It was to be found at which strain along [0001] under uniaxial stress the uniaxial stress of Al5GaN6 (P3m1) comes to 6.272 GPa, within 0.800 GPa. For this, calculations were run with PBEsol in VASP. Calculations are restricted to the settings -2.4, -1.2, +1.2 and +2.4 %, and no others can be run.

The first run, at -2.4 %, gave -7.300 GPa. It is known that more stretching needs more tensile stress. With the current value too low, the search was therefore moved to -1.2 %, where -3.778 GPa was found. The last two runs, joined by a straight line, reach the target at about +2.2 %. The run at +2.4 %, the nearest available setting, gave 8.012 GPa. As the target is bracketed by the runs at -1.2 % and +2.4 %, a run at +1.2 %, between them, followed and gave 3.962 GPa. Neither +1.2 % nor +2.4 % gives a result within the tolerance, although the target of 6.272 GPa lies between their results and no available setting lies between them. The closest value, 8.012 GPa, was obtained with +2.4 %. The target would be reached at about +1.9 % on a straight line between the two.